Here we search 10 crystals of space group P2 for a band gap of 3.29 eV, allowing 0.10 eV either way. Every calculation is a WC run in Quantum ESPRESSO 7.5, made for one candidate before moving on. The crystal structures had been relaxed beforehand with r2SCAN. The mean atomic mass of each candidate is already known and is given in the table below.

```
candidate,mean atomic mass (u)
TaNbAl2O8,37.98
TiV2WO8,38.47
AlGa2InP2N2,46.40
ZrHfGe2O8,45.25
GeSn3Pb4,157.19
GaCuW2O8,52.41
ZrSiGeO6,31.99
Zr2HfTiO8,44.73
Si4GeSn3,67.64
TaAl2BiO8,47.66
```

Previous results for crystals of space group P2 suggest that a higher mean atomic mass generally accompanies a smaller band gap. The choice of candidate is guided by this.

The first candidate is TiV2WO8, whose band gap comes out at 0.00 eV. Since the value is too low, we choose ZrSiGeO6, with a lower mean atomic mass of 31.99 u, and obtain 4.68 eV. The result is above the target. The next candidate should have a higher mean atomic mass, and TaNbAl2O8, at 37.98 u, gives 3.31 eV. This is the crystal we were looking for, so the search ends here.